The biaxial strain in the (0001) plane is varied until the calculated density of GaIn3O6 (R3) comes within 0.010 g/cm³ of 7.040 g/cm³. All runs use PET-OMat-S in UPET. The setting can take only the values -3, -2, -1 and 0 %, and no others are available for calculation.

At 0 %, the first run yields 6.825 g/cm³. At this stage the result was too low. It is known that stretching a crystal usually lowers its density. Accordingly, the search moved to -2 %, where the calculated value was 6.970 g/cm³. Drawing a straight line through the two latest results gives about -3.0 % for the target. The run is made at -3 %, the nearest available setting, and yields 7.041 g/cm³. This result lies within the tolerance, and the search ended.